Finding a crystal with a given density of states near the Fermi level among films that contain germanium

The question was which of 14 films that contain germanium came to a density of states near the Fermi level of 0.81 states/eV per atom, within 0.02 states/eV per atom. Candidates were calculated one after the other with PBEsol in the unnamed code.

The mean nearest-neighbour distance of each candidate was already known from earlier calculations:

```
candidate	crystal structure	film	mean nearest-neighbour distance (Å)
TaSi3Ge2C2(11-20)	P3m1	6.7 Å	2.025
ThGe2(100)	Cmmm	8.0 Å	2.749
ZrTiSi2Ge2(100)	C2	6.6 Å	2.599
Ta2NbSi2Ge4(001)	C222	13.4 Å	2.610
Cu2GeS3(010)	Imm2	22.1 Å	2.223
BaSrRh4Ge4(010)	C2/m	4.2 Å	2.540
Li4MgHg2Ge(11-20)	R3m	4.6 Å	2.706
GeSn2C(10-10)	P6_3mc	10.1 Å	2.308
Hf2Ge3Pb(100)	–	8 Å, Pb at the surface	2.733
NiPdGe2(010)	Pmc2_1	6.0 Å	2.410
V2CoRuGe2(100)	Pmn2_1	9.4 Å	2.326
Si2Ge4Sn3C(100)	Imm2	8.0 Å	2.282
PdGe(001)	Pnma	9.3 Å	2.484
CoNiSiGe(010)	Pmc2_1	11.6 Å	2.257
```

Among films that contain germanium, a larger mean nearest-neighbour distance had mostly gone with a higher density of states near the Fermi level in earlier results. The search was steered by this. A first calculation on Cu2GeS3(010) gave a density of states near the Fermi level of 0.08 states/eV per atom. Since the value was too low, the next candidate needed a larger mean nearest-neighbour distance. ThGe2(100), at 2.749 Å, was run and gave 0.82 states/eV per atom. That matched the target of 0.81 states/eV per atom within the tolerance, and the search among crystals stopped here.